Screening crystals of space group Cmmm for a target formation energy

The goal was to identify which of 10 crystals of space group Cmmm has a formation energy of -0.8367 eV/atom to within 0.0700 eV/atom. For this purpose, the formation energy was calculated with SevenNet-0 in SevenNet, one candidate after another. For all candidates, the mean atomic mass is available in advance and is summarized below.

| candidate | mean atomic mass (u) |
|---|---|
| LaNbO4 | 49.30 |
| MnFeNi6 | 57.87 |
| Fe2CoPt | 91.43 |
| HfV3N4 | 48.42 |
| YAl7N8 | 24.36 |
| YIn7N8 | 62.79 |
| HfTi3N4 | 47.26 |
| Nb5B6 | 48.13 |
| YGa7N8 | 43.06 |
| FeNi6Cu | 58.94 |

Earlier results for crystals of space group Cmmm link a higher mean atomic mass to a higher formation energy in most cases, and this tendency served as a guide in choosing among them.

We began with YIn7N8, for which the calculation yields -0.0014 eV/atom. The value exceeds the target, and we therefore selected Nb5B6, whose mean atomic mass of 48.13 u is lower. Its calculation gives -0.8004 eV/atom. The crystal thus meets the target of -0.8367 eV/atom within the tolerance and is the one the search was aimed at.